# Selection among crystals of three elements by maximum zone-centre phonon frequency without LO shift

Which of 10 crystals of three elements has a maximum zone-centre phonon frequency without LO shift of 301.91 cm⁻¹, within 20.00 cm⁻¹, is determined by calculating the maximum zone-centre phonon frequency without LO shift of one candidate at a time with PBE in Quantum ESPRESSO 7.5.

For each candidate, the volume per atom from earlier calculations is given in the following table.

```
candidate  structure  volume per atom (Å³)
Ti3AlC         Pm-3m                14.597
Mg3SnO4        Pm-3m                12.035
Na3SI            R3m                30.318
BeSO4            I-4                12.311
CsGeCl3          R3m                33.720
Ti2SiGe         Pmmm                15.461
SrSb2O6        P-31m                15.124
Ag3I2Br        P-6m2                28.377
AgInTe2        P-4m2                35.124
CsTlI2         P-3m1                52.327
```

Among crystals of three elements, a larger volume per atom has in earlier results mostly gone with a lower maximum zone-centre phonon frequency without LO shift, and the choice is made accordingly. The first candidate is Ti3AlC, with a calculated maximum zone-centre phonon frequency without LO shift of 681.78 cm⁻¹. This is above the target, so a crystal with a larger volume per atom is taken next: Na3SI, with a volume per atom of 30.318 Å³. It gives 303.71 cm⁻¹. The value is within the tolerance of the target, so this is the crystal that was looked for, and two runs were needed.